**Screening crystals that contain zinc by band gap**

I have 12 crystals that contain zinc to choose from and want one with a band gap of 4.14 eV, within 0.20 eV. The band gap is calculated with LDA in VASP 6.6.1, candidate by candidate. The crystal structures used here had already been relaxed with r2SCAN.

As a guide, here is the known mean atomic mass of each candidate.

```
candidate,structure,mean atomic mass (u)
Na4ZnCdS4,I222,40
MgZn2Cd3O6,P31m,49
ZnAlAsS,R3m,50
ZnPbSe2,I4/mcm,108
V2Zn5In,C222,68
V2Zn5Pt,C222,78
Zn4SiGe3As8,C2,69
CaZnF4,I4_1/a,30
ZnCd2Te3,Pm,112
SrZnF4,Cmc2_1,38
ZnPbF4,Cmc2_1,58
HfZnBi,P4/mmm,151
```

Within crystals that contain zinc, the earlier data show that a higher mean atomic mass usually means a smaller band gap. This guides which crystal I look at next.

1. I start with MgZn2Cd3O6, whose band gap comes out as 0.27 eV.
2. Since the value is too low, I choose a crystal with a lower mean atomic mass, namely SrZnF4 at 38 u. Its result is 4.18 eV.

That matches the target of 4.14 eV, and I stop after two runs.